Using VASP with PBE, we determined which biaxial strain in the (100) plane brings the mean nearest-neighbour distance of Al4SbAs3 (Pmm2) to 2.486 Å, allowing a deviation of 0.002 Å. Runs are available at -2.4, -1.6, -0.8 and 0 % and at no other settings.

A calculation at 0 % gives a value of 2.510 Å.

Because stretching a crystal usually moves its atoms apart, a result that is too high points towards -1.6 %. The calculation at that setting gives 2.486 Å.

As this falls within the tolerance, the search stops, having taken two runs in total.